The task is to find which of 13 crystals of four elements has a band gap of 4.2 eV, within 0.2 eV. The band gap is calculated for one candidate at a time with GLLB-SC in GPAW 26.7.0. Before these calculations, all structures were relaxed with PBEsol.

Known values of the mean atomic mass are available for all candidates and are given in the following table.

| candidate | structure | mean atomic mass (u) |
|---|---|---|
| Cs2PNO6 | Pm | 40.68 |
| Al2In2AsP3 | Fmm2 | 56.43 |
| GaB2PN2 | P3m1 | 25.06 |
| HfAl2PbO6 | R32 | 53.56 |
| Cs2AgSbBr6 | Fm-3m | 97.49 |
| MgCdSeS | P3m1 | 61.94 |
| MgHg2SeS2 | I-4m2 | 94.76 |
| GeSnSeS | Pmc2_1 | 75.59 |
| HfSi2GeO8 | Imm2 | 36.27 |
| YScNb2O8 | P2 | 37.31 |
| ZrHfSi2O8 | I-4 | 37.82 |
| SiGe2Sn3N8 | Pm | 45.82 |
| Sr2CaMoO6 | Fm-3m | 40.73 |

Among crystals of four elements, a higher mean atomic mass has in earlier results mostly gone with a smaller band gap, and the choice is made accordingly. Cs2PNO6 is calculated first. Its band gap is 6.1 eV. As the result lies above the target, MgCdSeS is chosen next for its higher mean atomic mass of 61.94 u. It yields 3.2 eV. From the last two results, a linear estimate locates the target at a mean atomic mass of about 54.61 u. HfAl2PbO6, at 53.56 u, is the closest candidate left and gives 4.2 eV. This meets the target within the tolerance, and the crystal sought is thus identified.